Calculations with PBEsol, run in CP2K, are used to find the biaxial strain in the (010) plane at which TaNbP2 (Imm2) has an in-plane stress of 2.630 GPa to within 0.300 GPa. Runs can be performed only at -1, -0.5, +0.5 and +1 %.

The first run, at +1 %, gives 3.150 GPa. Current value: too high. As more stretching needs more tensile stress, the search turns to -0.5 %, which returns -1.743 GPa. The target lies between the results at -0.5 % and +1 %, so the next run is at +0.5 %, between them. It gives 1.748 GPa. No setting meets the target. +0.5 % and +1 % are neighbours, and 2.630 GPa lies between their results, but neither is within the tolerance. The closest is +1 %, at 3.150 GPa. A straight line between the two reaches 2.630 GPa at about +0.81 %.

Table of runs, in order of execution:

<table>
<tr><th>strain (%)</th><th>in-plane stress (GPa)</th></tr>
<tr><td>1</td><td>3.150</td></tr>
<tr><td>-0.5</td><td>-1.743</td></tr>
<tr><td>0.5</td><td>1.748</td></tr>
</table>